Search for the pressure that gives Cr2AsP (P-6m2) a target Fermi velocity

At which pressure does Cr2AsP (P-6m2) have a Fermi velocity of 3.182 ×10⁵ m/s? A deviation of up to 0.030 ×10⁵ m/s is accepted. The search uses PBE calculations run in Quantum ESPRESSO. Calculations can be performed at 0, 1.5, 3, 4.5 and 6 GPa and at no other setting.

Run 1: 0 GPa. Result: 3.360 ×10⁵ m/s. Run 1 used the outermost setting. The value was above the target. Settings past this end do not exist. The search therefore continues inward with 1.5 GPa. This run gives 3.188 ×10⁵ m/s. The setting 1.5 GPa gives 3.188 ×10⁵ m/s. The target is met after two runs.